Finding the right minimum direct gap among crystals that contain magnesium

Among 11 crystals that contain magnesium, is there one whose minimum direct gap comes to 0.801 eV, within 0.200 eV? The minimum direct gap of each candidate is worked out in turn, using HSE06@PBE in GPAW 26.7.0. Before any of these values were calculated, the structures were relaxed using PBEsol.

Each candidate comes with a known mean atomic mass, listed here:

| candidate | structure | mean atomic mass (u) |
|---|---|---|
| MgTe | P6_422 | 76 |
| Mg4H7F | Amm2 | 10 |
| Mg3Zn2CdO6 | Cm | 34 |
| Mg3SeS2 | I-4m2 | 36 |
| MgPbTeSe | Pmm2 | 110 |
| MgIn2GeO6 | R3 | 42 |
| Mg2ZnO3 | I4/mmm | 27 |
| MgAl2S4 | Pnma | 30 |
| Mg2Zn3CdO6 | P31m | 38 |
| Ca2MgSO6 | Fm-3m | 23 |
| MgHgSe2 | R3m | 96 |

Among crystals that contain magnesium, a higher mean atomic mass has usually gone together with a smaller minimum direct gap. That pattern steers the search. We start with Mg2Zn3CdO6, which gives 2.984 eV. Since the value is above the target, a crystal with a higher mean atomic mass comes next. MgHgSe2, whose mean atomic mass is 96 u, yields 1.078 eV. A straight line through the last two results puts the target at a mean atomic mass of about 104 u. The nearest of the remaining candidates is MgPbTeSe, at 110 u, and it gives 0.669 eV. With that result, the search has found its crystal, after three runs.